The aim is to establish the biaxial strain in the (100) plane for which the mean nearest-neighbour distance of Hf2TiCrN4 (Pmm2) lies within 0.001 Å of 2.117 Å. To this end, runs at several settings were made with PBEsol in VASP. Calculations can be performed only at the following settings: -1.6, -0.8, 0, +0.8 and +1.6 %.

At 0 %, the starting point, the result is 2.121 Å. At this stage the result is too high. It is known that stretching a crystal usually moves its atoms apart, and the search therefore moves to -1.6 %, where the value is 2.113 Å. On a linear estimate from the preceding two runs, the target should be met near -0.80 %. The next run is at -0.8 %, the nearest setting available, and gives 2.119 Å. The search ends without a setting that satisfies the tolerance. The closest result, 2.119 Å, belongs to -0.8 %. The target of 2.117 Å lies between the results for -1.6 % and -0.8 %, and a straight line between them meets it at about -1.07 %.